The question addressed here is at which biaxial strain in the (001) plane the minimum direct gap of GaN5O14 (I-4) reaches 3.836 eV, within 0.009 eV, and calculations with GPAW 26.7.0 at the HSE06@PBE level are used to answer it. The structures had been optimised beforehand with r2SCAN+D3(BJ), a different method from that of the present calculations. Because runs can be performed only at 0, +1.5, +3 and +4.5 %, the discussion that follows is confined to these settings.

The search begins at 0 %, where the result is 3.954 eV. A value that is too high at the very end of the range leaves only the settings on one side to be tried, and the search accordingly moved to +1.5 %, where the result was 3.896 eV. On a linear estimate the target lies at about +3.1 %, and at +3 %, the nearest setting available, one obtains 3.831 eV. As this result falls within the tolerance around the target of 3.836 eV, the search stopped at this point.

Each of the calculations discussed above is listed in the table that follows, in the order in which it was run.

| strain (%) | minimum direct gap (eV) |
|---|---|
| 0 | 3.954 |
| 1.5 | 3.896 |
| 3 | 3.831 |